The minimum optical phonon frequency of BaHfN2 (R3m) depends on the biaxial strain in the (0001) plane, and PBEsol runs in VASP are used to find where it reaches 71.92 cm⁻¹, within 0.60 cm⁻¹. Only the settings -2.4, -1.2, 0, +1.2 and +2.4 % are supported for runs.

At 0 %, the first run yields 69.79 cm⁻¹. Too low, but a single run cannot show which way to move. The second run, at -2.4 %, yields 62.85 cm⁻¹. The linear estimate from the last two runs is about +0.7 %. The run at +1.2 %, the closest available setting, gives 72.26 cm⁻¹. The target of 71.92 cm⁻¹ is met within the tolerance after three runs.

For reference, the runs described above appear below in the order of execution.

| strain (%) | min. optical phonon at Γ (cm⁻¹) |
|---|---|
| 0 | 69.79 |
| -2.4 | 62.85 |
| 1.2 | 72.26 |